Among 11 crystals that contain selenium, we look for one with a maximum zone-centre phonon frequency without LO shift of 195 cm⁻¹, within 4 cm⁻¹, calculating each candidate separately with r2SCAN in GPAW.

For each candidate, the mean nearest-neighbour distance is already available from earlier calculations.

```
candidate,structure,mean nearest-neighbour distance (Å)
KNaSe,P4/nmm,3.0903
GaAgSe2,I-42d,2.4825
Cd2SeS,P-6m2,2.7824
Hg2SeS,P6_3mc,2.6044
ZnCdSe2,R3m,2.4992
K2Ag2TeSe,P4mm,3.0402
AgBiSe2,R-3m,2.8977
ZnHgSe2,R3m,2.5074
NbAg3Te3Se,R3m,2.6165
Pb2SeS,P3m1,2.8859
ZnPbSe2,P6_3mc,2.5749
```

Within crystals that contain selenium, those with a larger mean nearest-neighbour distance have mostly shown a lower maximum zone-centre phonon frequency without LO shift in earlier results, and this guides the search.

The first candidate is GaAgSe2, and its maximum zone-centre phonon frequency without LO shift comes out as 246 cm⁻¹.

To bring the value down, the search moves to a larger mean nearest-neighbour distance. With 2.7824 Å, Cd2SeS is chosen, and it gives 220 cm⁻¹.

Next comes KNaSe, whose mean nearest-neighbour distance of 3.0903 Å is closest to the linear estimate of 3.0708 Å. Its result is 195 cm⁻¹.

At 195 cm⁻¹, KNaSe is close enough to 195 cm⁻¹, so the search ends here after three runs.